Our question concerns HgTe (zinc blende): which share of Te replaced by Se yields a density of 7.34 g/cm³ within 0.01 g/cm³? We proceed by running PET-OMat-S calculations in UPET. Calculations are available only at 0, 25, 50, 75 and 100 %, so the answer has to be one of these settings.

Starting at 50 %, we find 7.45 g/cm³.

Too high so far. Since one run alone does not show which way to go, a second one follows at 0 %, yielding 7.35 g/cm³. That is close enough to 7.34 g/cm³, and the search stops after two runs.